The question was which of 12 crystals that contain chromium has a longitudinal speed of sound of 8.01 km/s, within 0.10 km/s. We calculated the longitudinal speed of sound for one candidate at a time with MACE-MPA-0 in MACE 0.3.16.

For each candidate, the mean atomic mass was known beforehand:

| candidate | structure | mean atomic mass (u) |
|---|---|---|
| Ti2CrMo3N6 | P-31m | 43.30 |
| HfCrN2 | P4/mmm | 64.62 |
| MgCr4CdSe8 | F-43m | 69.75 |
| TaNbCr2O8 | Imm2 | 42.15 |
| LiCr4AlS8 | F-43m | 35.60 |
| TaNbCrC3 | P3m1 | 60.31 |
| Ti2Cr2CN3 | Cmmm | 31.72 |
| Ti2Cr2CN3 | Cmm2 | 31.72 |
| TiCrAgS4 | Imma | 48.00 |
| HfCrC2 | R-3m | 63.63 |
| TiCrCN | Pmmm | 31.47 |
| Zr3HfCr2N6 | P-62m | 53.35 |

Among crystals that contain chromium, a higher mean atomic mass had mostly gone with a lower longitudinal speed of sound in earlier results, and we chose candidates accordingly.

For TaNbCrC3, the first candidate, the result was 7.41 km/s. The result fell short of the target, so we went to Zr3HfCr2N6, whose mean atomic mass of 53.35 u is lower. It gave 6.14 km/s. The result of Zr3HfCr2N6 moved away from the target despite its mean atomic mass, so the rule of thumb did not hold here. We continued. Since the result was too low, we chose Ti2Cr2CN3 (Cmmm), with a lower mean atomic mass (31.72 u). Its result was 7.96 km/s. This crystal met 8.01 km/s, which ended the search after three runs.